## The effective electron mass across crystals that contain gallium and the search for a target value

We have 13 crystals that contain gallium. We want one with an effective electron mass of 0.06 mₑ, give or take 0.01 mₑ. Each candidate is calculated in turn with PBEsol+D3(BJ) in GPAW 26.7.0. The atomic positions and cells had already been relaxed with PBEsol.

The following table lists the band gap of the candidates. All values come from earlier calculations.

| candidate | structure | band gap (eV) |
|---|---|---|
| Al6GaBN8 | Pm | 3.78 |
| GaIn4P5 | Imm2 | 0.71 |
| AlGa2As3 | P3m1 | 0.66 |
| AlGa4InAs6 | Cm | 0.52 |
| AlGaIn2S6 | P-6m2 | 0.35 |
| AlGa3O6 | Cm | 2.66 |
| Al2GaN3 | Immm | 2.67 |
| Ga6SbAsP4 | Cm | 0.80 |
| AlGa2InO6 | R3 | 2.66 |
| AlGaInAs3 | Imm2 | 0.47 |
| Ga8SbAs6P | Pmm2 | 0.37 |
| Li2GaInTe4 | I-4 | 1.61 |
| Ga5InAs3P3 | Cm | 0.69 |

Among crystals that contain gallium, a larger band gap mostly goes with a larger effective electron mass. Earlier results show this. It guides which candidate to try next.

1. We start with Ga5InAs3P3. The result is 0.08 mₑ.
2. We are above the target. We pick a crystal with a smaller band gap. That is AlGa4InAs6, with 0.52 eV, and it gives 0.03 mₑ.
3. The result is too low. AlGa2As3 has a larger band gap, namely 0.66 eV. It comes out at 0.06 mₑ.

The target was 0.06 mₑ. This crystal meets it, so the search stops here.